Which of 11 crystals that contain nitrogen has a band gap of 0.47 eV, within 0.10 eV? We calculate the band gap one candidate at a time with PBE+D3(BJ) in GPAW. Before these calculations, the structures were relaxed with PBE. Here are the candidates with their known mean atomic masses:

| candidate | structure | mean atomic mass (u) |
|---|---|---|
| In2AsN | P3m1 | 79.64 |
| GaAlN2 | Ima2 | 31.18 |
| Al2Ga4As3P2N | C2 | 52.80 |
| LiNO3 | R-3c | 13.79 |
| AlGaIn2As2N2 | Pmm2 | 63.03 |
| Al5Ga3N8 | P-4 | 28.51 |
| GaAlN2 | Pmn2_1 | 31.18 |
| Al2Ga3As3N2 | Imm2 | 51.59 |
| Ga3NO3 | R-3m | 38.74 |
| Al2Ga3BiN6 | P3m1 | 46.35 |
| GaInN2 | Cm | 53.14 |

For crystals that contain nitrogen, earlier results show that the band gap is mostly smaller where the mean atomic mass is higher. We let this guide the search.

The first candidate is GaAlN2 (Ima2), with a band gap of 2.69 eV.

That result is too high, so a crystal with a higher mean atomic mass comes next: AlGaIn2As2N2, whose mean atomic mass is 63.03 u. It gives 0.00 eV.

A linear estimate based on the last two results gives a mean atomic mass of about 57.47 u. The closest remaining candidate, GaInN2 with 53.14 u, gives 0.38 eV.

That matches the target within the tolerance. This crystal is the one we were looking for.